### The mean nearest-neighbour distance of HgP4 (P2_1/c) as a function of thickness of a film with (010) faces: work so far

We want to find the thickness of a film with (010) faces at which the mean nearest-neighbour distance of HgP4 (P2_1/c) comes to 2.268 Å, to within 0.001 Å, using PBEsol calculations in the unnamed code. The setup allows runs at 7.8, 10.4, 13 and 15.6 Å only, and nothing in between.

The first run, at 13 Å, gives 2.263 Å. That is too low, and one run does not tell us which way to go, so we made a second run at 15.6 Å. It gives 2.260 Å. The last step went the wrong way, so the next run is at 10.4 Å, on the other side. It gives 2.265 Å. The last step went the right way but not far enough, so the next run is at 7.8 Å, further on. It gives 2.268 Å. The value is within the tolerance, and we stopped the search at this point, after four runs in total.

All runs mentioned above appear in the table below, in the same order in which they were made.

```
thickness (Å),mean nearest-neighbour distance (Å)
13,2.263
15.6,2.260
10.4,2.265
7.8,2.268
```